We looked for the strain along [001] under uniaxial stress at which the volume per atom of Zn5Te3Se2 (I-4m2) comes to 27.098 Å³, give or take 0.020 Å³. All runs were done with PBE in VASP 6.6.1. Runs exist for -3, -1.5, 0, +1.5 and +3 % and for no other settings.

The first run, at +1.5 %, gives 27.211 Å³. So far the result is too high. We know that stretching a crystal usually gives it more volume, so the search moves to -1.5 %. That run gives 26.960 Å³. A linear estimate from the last two runs points to about +0.1 %. We use 0 %, the closest setting available, and get 27.087 Å³. It is within the tolerance, so the search is done after three runs.